**Identification of a crystal with a given elastic constant C12 among crystals that contain lutetium**

The target is an elastic constant C12 of 26.9 GPa, with a tolerance of 3.0 GPa, and the candidates are 9 crystals that contain lutetium. Their elastic constant C12 is calculated individually with PBE in Quantum ESPRESSO.

The formation energy of each candidate is known from earlier calculations and is listed in the following table.

```
candidate,structure,formation energy (eV/atom)
LuN,rock salt,-1.911
LaLuO3,P3m1,-3.445
NaLuO2,I4_1/amd,-2.861
LuS,rock salt,-1.870
LaLuSO2,P3m1,-2.764
Lu2O3,P-3m1,-3.610
LuYO3,P3m1,-3.549
LuTaO4,I-4m2,-3.258
LuBiO3,P3m1,-2.293
```

Among crystals that contain lutetium, a higher formation energy has mostly gone with a lower elastic constant C12 in earlier results, and the choice is made accordingly. The first candidate is Lu2O3, whose elastic constant C12 comes out as 148.8 GPa. The result exceeds the target. The next candidate is therefore LuS, whose formation energy is higher at -1.870 eV/atom. Its result is 28.6 GPa. This crystal is therefore the one sought, and the search ends.